Selection of a crystal with a given degree of spin polarisation near the Fermi level from crystals that contain tantalum

It is to be determined which of 14 crystals that contain tantalum reaches a degree of spin polarisation near the Fermi level of 24.45 %, with a tolerance of 3.00 %. The calculations are run one candidate at a time in CP2K 2026.2, with PBE. The crystal structures had been relaxed with PBEsol before these calculations.

For each candidate, the mean atomic mass is known beforehand. These values are listed here.

| candidate | mean atomic mass (u) |
|---|---|
| TaCrC2 (R-3m) | 64.24 |
| TaVO4 (Cmmm) | 49.31 |
| TaAlCo2 (P4/mmm) | 81.45 |
| TaRuSn2O6 (Fm-3m) | 61.54 |
| TaFe2B4 (Immm) | 47.98 |
| TaVCo2 (P4/mmm) | 87.44 |
| TiTaCo2 (P4/mmm) | 86.67 |
| TaMnSi2Pb2 (C2/m) | 117.74 |
| TaCrO4 (Cmmm) | 49.49 |
| TaCrWN3 (P-6) | 76.47 |
| TaCo4Ir2W (Amm2) | 123.12 |
| Sr2TaFeO6 (P4/mmm) | 50.80 |
| TaCo2 (cubic Laves) | 99.61 |
| Ba2TaFeO6 (P4/mmm) | 60.74 |

Previous calculations on crystals that contain tantalum mostly show a lower degree of spin polarisation near the Fermi level for those with a higher mean atomic mass. The search was guided accordingly.

A first calculation for TaVO4 yields 91.39 %.

Since the value is too high, a higher mean atomic mass is looked for. TaMnSi2Pb2 (117.74 u) is chosen and gives 26.06 %.

The target of 24.45 % is met by TaMnSi2Pb2, with 26.06 %. Two runs were needed.